Control of band gap in Si2GeO6 (C2) by strain along [100] under uniaxial stress

We seek the strain along [100] under uniaxial stress for which the calculated band gap of Si2GeO6 (C2) equals 4.536 eV within 0.004 eV. All runs use PBE in the unnamed plane-wave code. Only the settings 0, +1, +2 and +3 % can be computed.

The first run, at 0 %, gives 4.559 eV. An extreme setting was used first, and the value it produced is above the target. Because no setting lies further out, the search proceeds inward to +1 %, which gives 4.534 eV. Since this value is within the tolerance, no further run is needed. In total, the search took two runs. Linear interpolation between the runs places the exact value 4.536 eV at roughly +0.92 %.